Calculations with PBEsol in the unnamed plane-wave code are used to find the share of Pd replaced by Pt at which ScPdSb (half-Heusler) has a volume per atom of 20.950 Å³, within 0.010 Å³. Runs are possible only at the following settings: 0, 25, 50, 75 and 100 %.

The initial calculation is performed at 0 % and yields 20.754 Å³. 50 % was chosen next and gave 20.861 Å³. It was selected because the first run, made at an extreme setting, gave a value that was too low, which leaves only the settings on one side. The last two runs, joined by a straight line, point to about 92 %. The nearest setting that can be used is 100 %, where 20.954 Å³ is found. The target of 20.950 Å³ is thereby met within the tolerance. No further runs are needed.

The runs are summarized in the following table in order of execution.

| share replaced (%) | volume per atom (Å³) |
|---|---|
| 0 | 20.754 |
| 50 | 20.861 |
| 100 | 20.954 |